It was to be determined at which pressure the mean nearest-neighbour distance of CaZrAl2O6 (R32) comes to 1.926 Å within 0.001 Å. Calculations were performed with MACE at the MACE-MPA-0+D3(BJ) level. No runs can be carried out except at 0, 1.5, 3 and 4.5 GPa.

The starting point was 3 GPa, for which 1.930 Å was found. A value that is too high has been obtained up to this point. Since pressure usually brings the atoms closer together, the setting 4.5 GPa is selected next, and the result is 1.926 Å. With 1.926 Å at 4.5 GPa, the target of 1.926 Å is met. The search required two runs.